This search looks among 14 crystals of space group Pm for one whose density is 9.27 g/cm³ within 0.30 g/cm³, calculating candidates one by one with r2SCAN in VASP 6.6.1.

The following table collects the mean atomic mass, which is known in advance for all candidates.

| candidate | mean atomic mass (u) |
|---|---|
| Ga2B2SbAsN2 | 48.22 |
| In3Ni3Sn2 | 94.74 |
| Zr2HfMoC2N2 | 63.62 |
| ZrSi3Ge2N8 | 30.91 |
| Zr2HfSiO8 | 43.08 |
| NiPd3Pt2Si3 | 94.71 |
| CoNi3Si2Ge2 | 54.56 |
| Al2Ga5In3Sb10 | 98.23 |
| NiAgPt2Si4 | 83.63 |
| Pt3WSi4 | 110.18 |
| KNaH2SeS | 29.19 |
| YScAl4N6 | 27.15 |
| Nb2SbPO10 | 35.61 |
| ZnCd2Te3 | 112.17 |

Since earlier results for crystals of space group Pm show a higher mean atomic mass mostly accompanying a higher density, the search among them relied on this tendency. The first calculation, for Zr2HfSiO8, yields 6.23 g/cm³. To raise the result, we choose a crystal with a higher mean atomic mass, Zr2HfMoC2N2 at 63.62 u, which gives 8.55 g/cm³. With the result too low, the search moves to NiAgPt2Si4, whose mean atomic mass of 83.63 u is higher, and obtains 9.41 g/cm³. Since this result lies within the tolerance, the crystal is the one sought, and no further candidates were needed.